The question is at which biaxial strain in the (100) plane the in-plane stress of TiO2 (rutile) reaches 2.23 GPa, within 0.50 GPa. Calculations with PBEsol in VASP 6.6.1 answer it. Only the settings -1.5, -0.75, +0.75 and +1.5 % are available for runs.

The first run, at -0.75 %, gives -2.30 GPa. It is known that more stretching needs more tensile stress. The value reached so far is too low. The next run therefore uses +0.75 %. Its result is 2.39 GPa. This value counts as a match for the target of 2.23 GPa. The search ends here. By interpolation, the value of 2.23 GPa lies at about +0.699 %.